## Search for a specified density in crystals of space group I-4m2

Using PBEsol in VASP, we calculate the density of 13 crystals of space group I-4m2 one by one until a value of 6.48 g/cm³, within 0.20 g/cm³, is found.

For each candidate, the mean atomic mass is available in advance, as listed below.

| candidate | mean atomic mass (u) |
|---|---|
| Ga5SbAs2P2 | 68.2 |
| Y2MoGeS8 | 50.2 |
| Ga2InSb2N | 85.3 |
| Al3Sb2N | 56.4 |
| TaMnC | 82.6 |
| GaGeSbTe4 | 110.6 |
| ZrTiSi2O8 | 26.9 |
| LuYV2O8 | 41.1 |
| BaCu4PbO4 | 66.3 |
| YCoAgB2 | 55.5 |
| Al3In2As5 | 68.5 |
| CaCoNiGe2 | 60.6 |
| GdCoAgB2 | 69.1 |

Earlier results for crystals of space group I-4m2 show that those with a higher mean atomic mass mostly have a higher density. This guides the choice of candidates.

Y2MoGeS8 is calculated first and gives a density of 3.44 g/cm³. The value is too low. We therefore turn to TaMnC, whose mean atomic mass is higher at 82.6 u, and obtain 11.51 g/cm³. Drawing a straight line through the last two points gives a mean atomic mass of about 62.4 u for the target. CaCoNiGe2, with 60.6 u, is the nearest of those left and gives 6.33 g/cm³. It is the crystal that was looked for, and the search ends here.